This search uses PW91 in GPAW 26.7.0 to find out at which pressure the lattice parameter a of SrTiAl2O6 (R32) comes to 5.1810 Å, within 0.0030 Å. Runs can be done only at 0, 2.5, 5 and 7.5 GPa, and at no other settings.

We start at 0 GPa, which gives 5.2427 Å.

So far the result is too high, and pressure usually shortens the lattice parameters. That points to 2.5 GPa, and the run there gives 5.2206 Å.

The last two runs, joined by a straight line, suggest about 7.0 GPa. At 7.5 GPa, the nearest setting on offer, the result is 5.1810 Å.

This is close enough to 5.1810 Å, and the search ends.